The minimum direct gap of MgS (rock salt) was calculated with the unnamed code at the LDA level for several values of the biaxial strain in the plane normal to [111], until a value of 3.86 eV was reached within 0.01 eV. Only the settings -2.5, -2.08, -0.83, -0.42, 0, +0.83, +1.25, +1.67, +2.08 and +2.5 % could be sampled in the calculations.

A value of 3.82 eV resulted from the initial run at 0 %.

A second run at -0.42 % was made to determine the direction, since the first value was too low. It yielded 3.85 eV. Agreement within the tolerance was thereby reached after two runs, and the search was ended.